We search among 9 crystals that contain nitrogen for one with a minimum direct gap of 0.790 eV. A difference of 0.100 eV is allowed. Each candidate is calculated in turn with LDA in SIESTA 5.4.2. We did not relax the structures again. They had been relaxed with r2SCAN before.

We start from the mean atomic mass, which is known for all candidates:

```
candidate    structure  mean atomic mass (u)
AlB2N3          Cmc2_1                  15.1
Sc5In3N8          P3m1                  42.6
MnSiN2          Pna2_1                  27.8
Si3Ge3N8           P-6                  29.6
LiGe2N3         Cmc2_1                  32.4
GaAl3N4            R3m                  25.8
Y2GaIn3N6           Cm                  56.3
Sc2Al2In3N7        R3m                  41.9
GeSn2N4         P2_1/m                  52.3
```

The mean atomic mass helps us here. In earlier results for crystals that contain nitrogen, crystals with a higher mean atomic mass mostly had a smaller minimum direct gap.

We start with AlB2N3. The result is 4.645 eV. The value is above the target. Next comes GeSn2N4, whose mean atomic mass is higher at 52.3 u. The result is 0.527 eV. This is too low. So we pick a crystal with a lower mean atomic mass: Sc5In3N8, with 42.6 u. It gives 0.899 eV. The search ends here without a match. From the results so far and the rule behind the search, the wanted crystal should have a mean atomic mass between 42.6 u and 52.3 u. No untried candidate falls in that range. The closest result was that of Sc5In3N8, at 0.899 eV.